**Which of the crystals that contain selenium reaches the wanted band gap**

Which of 13 crystals that contain selenium has a band gap of 1.1 eV, within 0.1 eV? The band gap is calculated with TASK in VASP, one candidate at a time. The structures were relaxed with a different method, HSE06+D3, before these calculations.

The candidates and their known mean atomic masses are as follows.

| candidate | structure | mean atomic mass (u) |
|---|---|---|
| H3SeC4 | P2_1/c | 16.3 |
| InSe | R3m | 96.9 |
| Se2C | P4_2/mnm | 56.7 |
| Al2Se5 | C2/m | 64.1 |
| SiSe2 | CdI2 type | 62.0 |
| Se2C | Pa-3 | 56.7 |
| Se2C | rutile | 56.7 |
| Se2C | Pbcn | 56.7 |
| MoSe2 | R3m | 84.6 |
| AsSe2 | C2 | 77.6 |
| Zr3HfSe12 | Cm | 87.5 |
| Bi4As2Se3 | P-3m1 | 135.9 |
| H6SeC8 | P2_1 | 12.1 |

Among crystals that contain selenium, a higher mean atomic mass mostly goes with a smaller band gap, according to earlier results. The search uses this as a guide.

1. First comes Al2Se5, with a band gap of 2.0 eV.
2. The value lies above the target, so the next candidate needs a higher mean atomic mass. InSe, with 96.9 u, gives 1.6 eV.
3. Too high. The search moves to a higher mean atomic mass and takes Bi4As2Se3 (135.9 u). Its result is 1.1 eV.

This crystal is the one that was looked for, and the search ends after three runs.